# Matching a set value of mean nearest-neighbour distance in a screen of crystals of three elements

It was to be determined which of 15 crystals of three elements has a mean nearest-neighbour distance of 2.036 Å within 0.040 Å. Candidates were calculated one after the other using VASP 6.6.1 at the PBE level.

The mean atomic mass, already known for each candidate, is listed in the following table.

| candidate | structure | mean atomic mass (u) |
|---|---|---|
| Fe3Co2Ni7 | Pmmm | 58.0 |
| RuPbO4 | Cmmm | 62.0 |
| CaZn5O6 | Cm | 38.6 |
| Ta2AlCu | P4/mmm | 113.1 |
| HfGeO4 | Pc | 52.5 |
| AuB3As3 | Pm | 64.9 |
| SrV2C2 | P4mm | 42.7 |
| Sr5Sb3O12 | P-1 | 49.8 |
| ZrTiO4 | P2_1 | 33.8 |
| ZnHgS2 | P4/mmm | 82.5 |
| TiNbN2 | Imma | 42.2 |
| Ge4SeS7 | R3m | 49.5 |
| ScAuGe | P4/nmm | 104.9 |
| Al5GaN6 | P31m | 24.1 |
| Pb3TeSe2 | C2/m | 151.2 |

Since, for crystals of three elements, a higher mean atomic mass has mostly been accompanied by a larger mean nearest-neighbour distance in earlier results, candidates are chosen with this in view.

The search was started with TiNbN2. Its mean nearest-neighbour distance was found to be 2.154 Å.

The value exceeds the target. Accordingly, ZrTiO4, whose mean atomic mass is lower at 33.8 u, was calculated next and yielded 1.994 Å.

Drawing a straight line through the previous two results pointed to a mean atomic mass of about 36.0 u. Among those left, CaZn5O6 (38.6 u) was closest. Its result was 2.015 Å.

The target of 2.036 Å is thus met within the tolerance, and the search is concluded after three runs.